## Finding the biaxial strain in the (010) plane that gives LaSO (Cmce) the desired band gap

At which biaxial strain in the (010) plane does the band gap of LaSO (Cmce) come to 1.908 eV, within 0.008 eV? The question was answered with r2SCAN calculations carried out in VASP 6.6.1. Runs are available at -3.6, -2.4, -1.2 and 0 % and at no other settings, which means the setting in question can only be one of these.

At 0 %, the first value obtained is 1.865 eV. The first run sat at one end of the available settings, and its value came out too low. That left settings on one side only, so the search moved to −1.2 %, which gave 1.913 eV. This lies within the tolerance, so the search ends here after two runs.